**Finding the biaxial strain in the (100) plane that gives HfTiCN (P4/mmm) a target density**

The task is to find the biaxial strain in the (100) plane at which HfTiCN (P4/mmm) has a density of 9.80 g/cm³, to within 0.02 g/cm³. The density is calculated with r2SCAN in VASP. Runs are possible at -2.4, -1.6, -0.8 and 0 % and at no other setting.

A first run is made at 0 %, and it gives 9.47 g/cm³.

The value so far is too low. Since stretching a crystal usually lowers its density, the next setting to try is -0.8 %, which gives 9.58 g/cm³.

A straight line through the last two runs reaches the target at about -2.40 %. The nearest available setting is -2.4 %, which gives 9.81 g/cm³.

The search is therefore complete after three runs, with the result within the tolerance.